# Lattice parameter c of SnTe (Pnma) as a function of pressure

At which pressure does the lattice parameter c of SnTe (Pnma) reach 4.5915 Å, within 0.0100 Å? Calculations with r2SCAN+rVV10 in the unnamed plane-wave code answer this. The available settings are limited to 0, 1, 2, 3 and 4 GPa.

The search starts at 0 GPa, which gives 4.7718 Å.

So far the value was too high. The next setting, 2 GPa, lies on the side indicated by the fact that pressure usually shortens the lattice parameters. Its result was 4.5930 Å.

This is within the tolerance. The search ends after two runs.